**Finding the shear strain between [010] and [100] that gives CoCuAgSn (Pmmm) a chosen mean nearest-neighbour distance**

The goal is to find the shear strain between [010] and [100] that gives CoCuAgSn (Pmmm) a mean nearest-neighbour distance of 2.604 Å, within 0.003 Å. Calculations with r2SCAN in the unnamed code are used for this. Runs are possible only at the following settings: 0, +1.5, +3 and +4.5 %.

A first run is made at 0 %. It gives 2.644 Å. A value above the target at the end of the range leaves only one direction open. The run with +1.5 % comes next and gives 2.624 Å. I drew a straight line through the last two results. It meets the target at about +3.0 %. The nearest setting is +3 %, which gives 2.605 Å. The target of 2.604 Å is met within the tolerance. The search took three runs.